We searched 13 crystals of space group P3m1 for one with a maximum zone-centre phonon frequency without LO shift of 298.55 cm⁻¹, within 20.00 cm⁻¹, computing the maximum zone-centre phonon frequency without LO shift of each candidate in turn with PBEsol in the unnamed code.

Earlier calculations give the mean nearest-neighbour distance of each candidate, listed below.

```
candidate	mean nearest-neighbour distance (Å)
Zr2MoC2N	2.235
Pb2SeS	2.913
Ta3MoN2	2.138
Mg3Zn3Se2S4	2.391
SiSnC2	1.953
Cd4TeSe3	2.654
BaAlSiH	2.140
InAgAuSb	2.793
AlIn2P2N	2.306
Mg2ZnCdTe4	2.731
Hf2TiC2N	2.218
Ta2VCN2	2.156
AlAuTe2	2.643
```

Since crystals of space group P3m1 with a larger mean nearest-neighbour distance have mostly shown a lower maximum zone-centre phonon frequency without LO shift in earlier results, the candidates are chosen with this in mind. The first candidate is Ta2VCN2, whose maximum zone-centre phonon frequency without LO shift comes out as 692.60 cm⁻¹. The value is above the target, and the next candidate therefore has a larger mean nearest-neighbour distance. For AlAuTe2, with 2.643 Å, the result is 311.32 cm⁻¹. That is close enough to the target, 298.55 cm⁻¹, and the search ends with this crystal after two runs.